# Finding the biaxial strain in the (001) plane that gives GaAlP2 (P-4m2) a set mean nearest-neighbour distance

At which biaxial strain in the (001) plane would the mean nearest-neighbour distance of GaAlP2 (P-4m2) come to 2.3510 Å, within 0.0010 Å? We answered this with LDA runs in SIESTA. The available runs covered -1, 0, +1 and +2 % and no other settings.

The first run, at +1 %, gave 2.3590 Å.
So far the value had been too high. As stretching a crystal usually moves its atoms apart, the search continued at 0 %, where the result was 2.3512 Å.
That result lay close enough to the target of 2.3510 Å, so no further runs were made.